The aim was to find the biaxial strain in the (0001) plane at which the strain normal to the plane of Ti2TaNbN4 (R3m) reached 0.9 %, within 0.2 %. This was determined by calculations with r2SCAN in VASP. The runs were restricted to the following settings: -1.6, -0.8, +0.8 and +1.6 %.

A first calculation at +0.8 % yielded -0.8 %.
-1.6 % was tried next and gave 1.7 %. It had been chosen because the value was too low and because a crystal that is stretched in a plane usually gets thinner across it.
From the last two runs, a linear estimate placed the target at roughly -0.83 %. The nearest setting available was -0.8 %, which gave 0.9 %.
With this value inside the tolerance, the search was complete after three runs.